At which pressure does the maximum zone-centre phonon frequency without LO shift of TiO2 (I4_1/amd) come to 663.01 cm⁻¹, within 2.00 cm⁻¹? This is determined with PBEsol in VASP. The accessible settings are limited to 0, 3, 6, 9 and 12 GPa.

A first run at 0 GPa gives 621.56 cm⁻¹. The value from the first run, made at an extreme setting, is below the target. The search therefore moves to the settings on one side, starting with 3 GPa, which gives 632.42 cm⁻¹. From a straight line through the last two results, the target lies at about 11.5 GPa. We run at 12 GPa, the nearest setting available, and obtain 661.65 cm⁻¹. The target of 663.01 cm⁻¹ is thus met within tolerance, after three runs.

Below, each run is listed in the order in which it was carried out.

\begin{tabular}{lr}
\hline
pressure (GPa) & max. phonon at Γ, no LO shift (cm⁻¹) \\
\hline
0 & 621.56 \\
3 & 632.42 \\
12 & 661.65 \\
\hline
\end{tabular}